Goal: a density of 4.655 g/cm³ ± 0.200 g/cm³ among 14 crystals that contain caesium. Candidates are calculated one by one (r2SCAN, VASP). The table gives the known mean atomic mass for every candidate.

```
candidate,mean atomic mass (u)
CsKY2Cd2N4 (I-42m),63.07
Cs2PtH6 (Fm-3m),51.88
CsK2Bi (Heusler),105.02
CsAu3S2 (P-3m1),131.32
CsGaCl3 (cubic perovskite),61.80
Cs2LiSbI6 (Fm-3m),115.59
Cs6Br4O (R-3c),103.01
CsRbAu2 (P4/mmm),153.08
CsPbIF2 (P4/mmm),101.00
CsRbAl2Cl6 (F-43m),48.50
Cs2TaNbO6 (Fm-3m),63.57
CsHgAs3O6 (R3),59.48
Cs2Rb2Au7Sn2 (R3m),157.92
CsPbBr3 (I4/mcm),115.96
```

For crystals that contain caesium, earlier results link a higher mean atomic mass mostly to a higher density. The next candidate is picked accordingly. The first run, for Cs2LiSbI6, gives 4.448 g/cm³. Below the target, so a higher mean atomic mass is needed: CsPbBr3, at 115.96 u, gives 4.760 g/cm³. This is the crystal sought. The search took two runs.